The question here is at which biaxial strain in the (10-10) plane the density of HfTi2Pb3O9 (P-3m1) reaches 8.994 g/cm³, to within 0.020 g/cm³. We answer it with MACE-MPA-0 calculations in MACE. Only the settings -3, -2, -1 and 0 % are available for runs.

A first calculation at 0 % yields 8.662 g/cm³. So far the result is too low, and we know that stretching a crystal usually lowers its density. That points to -1 % as the next setting. It gives 8.779 g/cm³.

The linear estimate based on the last two results is about -2.8 %, so the next run is at -3 %, the nearest available setting. It gives 9.001 g/cm³. That is close enough to the target of 8.994 g/cm³, and the search stops after three runs.